This section determines the share of I replaced by Cl at which the lattice parameter a of CuI (zinc blende) reaches 5.511 Å, within 0.030 Å. The answer is obtained from r2SCAN calculations in VASP 6.6.1. The available runs are restricted to the settings 0, 25, 75 and 100 %.

At 100 %, the first run yields 5.356 Å. Because the initial run was made at the extreme setting and its value was too low, the search could continue in one direction only. At 75 % the value is 5.530 Å. This lies within the tolerance, and the search is complete after two runs.